**Dependence of the density of states near the Fermi level of TiAl3 (I4/mmm) on thickness of a film with (100) faces**

The aim is the thickness of a film with (100) faces that brings the density of states near the Fermi level of TiAl3 (I4/mmm) to 0.63 states/eV per atom within 0.02 states/eV per atom. The calculations use PBE in SIESTA 5.4.2. Calculations are available only at 3.9, 5.8, 7.8 and 9.7 Å.

At 3.9 Å, the first calculation yields 0.92 states/eV per atom. The first run sat at the edge of the available settings and exceeded the target. The search therefore moved inward to 7.8 Å, where the result was 0.62 states/eV per atom. This result lies within the tolerance, which ends the search after two runs.